The aim was to identify which of 14 crystals of space group P4mm that contain oxygen had a mean nearest-neighbour distance of 2.1405 Å within 0.0200 Å. Candidates were calculated one after the other with PBEsol in VASP 6.6.1.

The table below gives the known mean atomic mass of each candidate.

| candidate | mean atomic mass (u) |
|---|---|
| NbSnPb2O6 | 72.20 |
| CaZrO3 | 35.86 |
| TiGe2SnO6 | 40.78 |
| TaNb2VO10 | 41.26 |
| LaLuCu2Te2O2 | 91.02 |
| MgZrO3 | 32.71 |
| BaTiPb2O6 | 69.56 |
| CrRe2MoO12 | 44.52 |
| SrCaTiSnO6 | 39.03 |
| HfSnPb2O6 | 80.76 |
| Ba2HfTiO6 | 59.70 |
| TiPbTeO2 | 82.93 |
| CeCu2BiSe2O2 | 83.27 |
| CaTi3Pb2O9 | 49.47 |

For crystals of space group P4mm that contain oxygen, earlier results indicated that the mean nearest-neighbour distance was mostly larger when the mean atomic mass was higher. The choice of candidates followed this trend. The search started with BaTiPb2O6 and obtained 2.1174 Å. As the result was too low, NbSnPb2O6 followed, with a higher mean atomic mass of 72.20 u. It gave 2.0973 Å. The value for NbSnPb2O6 did not follow the rule of thumb and lay further from the target. The mean atomic mass alone thus did not decide the outcome, and the search proceeded. As the result was too low, HfSnPb2O6 followed, with a higher mean atomic mass of 80.76 u. It gave 2.1379 Å. This crystal was therefore identified as the one sought, and the search ended after three runs.